**Finding the biaxial strain in the (0001) plane that gives SnS2 (P6_3mc) a chosen band gap**

The question is at which biaxial strain in the (0001) plane the band gap of SnS2 (P6_3mc) reaches 1.879 eV, within 0.010 eV. Calculations with HSE06 in VASP answer it. These calculations start from structures relaxed with PBE+D3(BJ). Runs are available only at the following settings: -1.6, 0, +0.8 and +1.6 %.

Run one is at 0 %. It gives 1.964 eV.

The value is too high. One run gives no direction. The second run, at +1.6 %, yields 1.786 eV.

A straight line through the two latest points reaches the target at roughly +0.76 %. The setting +0.8 % comes closest. The run there gives 1.877 eV.

The result matches the target of 1.879 eV within the tolerance. The search stops after three runs.